The aim is to find which of 10 crystals of space group I-4m2 has a formation energy of -0.12 eV/atom, within 0.03 eV/atom. The formation energy is calculated for one candidate at a time with PBE in the unnamed plane-wave code. The mean nearest-neighbour distance of each candidate is known from earlier calculations and is listed in the table below.

```
candidate  mean nearest-neighbour distance (Å)
BeCd2Se2S                                2.432
FeNiB2                                   1.956
KInF4                                    2.137
Si9Ge                                    2.375
CaCoPdP2                                 2.469
In3AsP2                                  2.603
GaIn4Bi5                                 2.922
GaIn4As5                                 2.630
GaIn4Sb5                                 2.827
Al5BiSb4                                 2.708
```

The next candidate was chosen using a trend from earlier results for crystals of space group I-4m2: a larger mean nearest-neighbour distance mostly goes with a higher formation energy.

The first candidate is GaIn4Bi5, and its formation energy comes out as 0.02 eV/atom. Too high, so a crystal with a smaller mean nearest-neighbour distance is tried: GaIn4Sb5, at 2.827 Å, which gives -0.11 eV/atom. The search stopped here, since this crystal gives the required value within the tolerance.